There are 8 crystals that contain fluorine to choose from. We want a band gap of 7.18 eV, with a tolerance of 0.20 eV. Quantum ESPRESSO computes one candidate at a time with PBEsol. All structures had been relaxed with r2SCAN before this step.

The following table shows the mean atomic mass for each candidate. These values are known in advance.

| candidate | mean atomic mass (u) |
|---|---|
| K2SiF6 (Fm-3m) | 24.47 |
| CdF2 (fluorite) | 50.14 |
| K2PbF6 (Fm-3m) | 44.38 |
| Li2TiF6 (P4_2/mnm) | 19.53 |
| CaClF (P6_3/mmc) | 31.51 |
| BaSnF6 (R-3) | 46.25 |
| MgF2 (fluorite) | 20.77 |
| BaCdPF (P4/nmm) | 74.93 |

Among crystals that contain fluorine, a higher mean atomic mass mostly goes with a smaller band gap. Earlier results show this. We use it to pick the next candidate.

First candidate: K2SiF6, with a band gap of 7.59 eV. Too high. The next candidate needs a higher mean atomic mass. We take K2PbF6, at 44.38 u. The result is 3.62 eV. The last two results define a straight line. It reaches the target at a mean atomic mass of roughly 26.53 u. The nearest candidate left is CaClF, at 31.51 u, which gives 5.45 eV. Result: no crystal found. According to the rule that guided the search, the mean atomic mass should fall between 24.47 u and 31.51 u. The untried candidates all lie outside this range. The nearest value came from K2SiF6, with 7.59 eV. In total, three runs were made.